## Looking through crystals that contain caesium for a given longitudinal speed of sound

We look for a longitudinal speed of sound of 2.374 km/s, to within 0.070 km/s, among 9 crystals that contain caesium, calculating the candidates one by one with PBEsol in SIESTA 5.4.2. The following table summarises what earlier calculations tell us about the volume per atom of each candidate.

```json
[
  {"candidate": "CsTlI3", "structure": "cubic perovskite", "volume per atom (Å³)": 45.125},
  {"candidate": "Cs2YAgCl6", "structure": "Fm-3m", "volume per atom (Å³)": 29.547},
  {"candidate": "CsBr", "structure": "rock salt", "volume per atom (Å³)": 44.317},
  {"candidate": "CsCrS2", "structure": "R-3m", "volume per atom (Å³)": 21.892},
  {"candidate": "CsK3F4", "structure": "Pm-3m", "volume per atom (Å³)": 20.697},
  {"candidate": "Cs4SnS4", "structure": "P-43m", "volume per atom (Å³)": 37.242},
  {"candidate": "Cs2SnF6", "structure": "Fm-3m", "volume per atom (Å³)": 20.165},
  {"candidate": "Cs3NaCl4", "structure": "Pm-3m", "volume per atom (Å³)": 38.065},
  {"candidate": "CsCdF3", "structure": "cubic perovskite", "volume per atom (Å³)": 17.731}
]
```

Among crystals that contain caesium, a larger volume per atom has mostly gone together with a lower longitudinal speed of sound in earlier results. This helps us decide which candidate to try.

The first candidate is CsBr, and its longitudinal speed of sound comes out as 2.754 km/s.

The value is too high. CsTlI3 has a larger volume per atom, namely 45.125 Å³, so it comes next, giving 2.394 km/s.

This crystal meets the target of 2.374 km/s within the tolerance, which ends the search after two runs.